For FeF2 (rutile), which pressure gives a lattice parameter a of 4.71 Å, within 0.01 Å? Each run is a PBE+U calculation in the unnamed plane-wave code. The calculations can be done at 0, 5, 10 and 15 GPa and at no other setting.

The first run is at 0 GPa. It gives 4.81 Å. Because pressure usually shortens the lattice parameters and the current value is too high, the next setting to try is 5 GPa. This yields 4.71 Å. The tolerance is met. The search stops here.